This search concerns LaAlO3 (R-3c): which biaxial strain in the (0001) plane brings its mean nearest-neighbour distance to 2.047 Å, within 0.002 Å? Each run is a calculation with r2SCAN in VASP. The runs are restricted to the settings 0, +1, +2 and +3 %. Intermediate values cannot be computed.

Starting at +1 %, the result is 2.035 Å. It is known that stretching a crystal usually moves its atoms apart. With the current value too low, this points to +2 % as the next setting, which gives 2.046 Å. The target is 2.047 Å, and this result falls within the tolerance. The search ends after two runs.